This entry follows a search among 12 crystals that contain bismuth for a band gap of 0.88 eV, to within 0.10 eV. Each candidate was calculated in turn with PBE in FLEUR MaX-R8.1. The crystal structures were relaxed beforehand with LDA, a different method from the one used for the values here. We already know the mean atomic mass for all candidates, as shown below.

```
candidate   structure  mean atomic mass (u)
Cs2TlBiF6       Fm-3m                  79.3
Cs2LiBiCl6     P4/mmm                  69.4
Al2BiAs           R3m                  84.5
LaAl2BiO6      P4/mmm                  49.8
Al2BiSb           R3m                  96.2
GeBiSbTe4       I-4m2                 130.5
AgBiF4           R-3m                  65.5
Ba2AgAuBi2      P-6m2                 166.2
ScBi        rock salt                 127.0
ScNbCo2Bi2        R3m                 112.3
K3Bi         P6_3/mmc                  81.6
Rb2LiBiCl6     P4/mmm                  60.0
```

For crystals that contain bismuth, previous calculations suggest a simple rule: where the mean atomic mass is higher, the band gap is mostly smaller. The next candidate is picked accordingly. The first candidate is Cs2TlBiF6, whose band gap comes out at 2.50 eV. Above the target, so the search turns to a higher mean atomic mass. For GeBiSbTe4, with a mean atomic mass of 130.5 u, the result is 0.00 eV. Drawing a straight line through the two most recent results gives a mean atomic mass of roughly 112.5 u. Among those left, ScNbCo2Bi2 (112.3 u) is nearest, and its result is 0.89 eV. That settles it. This crystal is the one looked for, after three runs in total.